**Which of the crystals that contain nitrogen has the required estimated Vickers hardness**

We seek, among 10 crystals that contain nitrogen, a crystal whose estimated Vickers hardness is 9.06 GPa to within 0.50 GPa. Each candidate is calculated in turn using PET-MAD-S 1.6 in UPET. Values of bulk modulus for the candidates, known from earlier calculations, are given in the table.

```
candidate         bulk modulus (GPa)
GaInAsN (Pm)                    88.5
In3SbAsN (Cm)                   62.5
GaIn3Sb3N (Amm2)                54.1
AlGa3PN3 (Cm)                  151.9
Ga2BN3 (R3)                    237.5
AlGa3P2N2 (Cm)                 112.4
InN (wurtzite)                 139.3
Ga2In3N5 (Imm2)                155.0
Ga3In2AsN4 (P1)                133.4
Si3Ge3N8 (Cc)                  204.2
```

For crystals that contain nitrogen, earlier results indicate that the estimated Vickers hardness is mostly higher where the bulk modulus is higher. The choice of candidates follows this trend.

For Ga2BN3, the first candidate, the calculation gives 20.87 GPa. The result exceeds the target. We therefore choose Ga3In2AsN4, whose bulk modulus is lower (133.4 GPa), and obtain 10.37 GPa. A straight line through the last two results puts the target at a bulk modulus of about 120.4 GPa. Of the remaining candidates, AlGa3P2N2 comes nearest (112.4 GPa). It gives 9.25 GPa. The result meets the target of 9.06 GPa, so this is the crystal that was looked for.